The aim here is to find the biaxial strain in the (001) plane at which BeGa2O4 (P2_1/m) has a volume per atom of 12.079 Å³, give or take 0.020 Å³. Each run uses GFN1-xTB in tblite. Runs can be done only at 0, +1.2, +2.4 and +3.6 %, and at no other settings.

First up is +3.6 %, giving 12.226 Å³. The current value is too high. It is known that stretching a crystal usually gives it more volume, so +1.2 % is the sensible next setting. It gives 11.920 Å³.

Using a straight line through the two latest runs, the estimate is about +2.4 %. The nearest setting available is +2.4 %. Result: 12.073 Å³. That is within tolerance of the target, so the search stops here after three runs.